At which strain along [110] under uniaxial stress does the density of GaP (zinc blende) reach 4.179 g/cm³, within 0.005 g/cm³? Calculations with PBEsol in VASP 6.6.1 answer this. The choice of setting is restricted to -2, -1, 0, +1 and +2 %.

The search begins at -1 %, giving 4.189 g/cm³. So far the value is too high, and stretching a crystal usually lowers its density. This points to +1 %, which gives 4.143 g/cm³. With the target between the results at -1 % and +1 %, the next run at 0 % gives 4.165 g/cm³. Between the neighbouring settings -1 % and 0 %, the results pass the target 4.179 g/cm³ without either coming within the tolerance. Setting -1 % comes closest, with 4.189 g/cm³. By linear interpolation the target would be reached at about -0.6 %.

The runs above are tabulated in the order made.

```
strain (%)  density (g/cm³)
-1                    4.189
1                     4.143
0                     4.165
```